For VZn3 (Cu3Au type), we look for the biaxial strain in the (001) plane that brings the maximum zone-centre phonon frequency without LO shift to 295.24 cm⁻¹, within 2.00 cm⁻¹. Each setting is calculated with PBE, using the unnamed code. The available settings are -4.5, -3, -1.5 and 0 %. Runs at other values are not possible.

A first calculation at 0 % gives 259.70 cm⁻¹. First run: extreme setting, value too low. Only the settings on one side remain, so −3 % comes next. Result: 281.77 cm⁻¹.

A linear estimate through the two latest runs points to about −4.8 %. Taking the nearest setting, −4.5 %, we obtain 295.19 cm⁻¹. With this, the target 295.24 cm⁻¹ is met within the tolerance. The search is complete.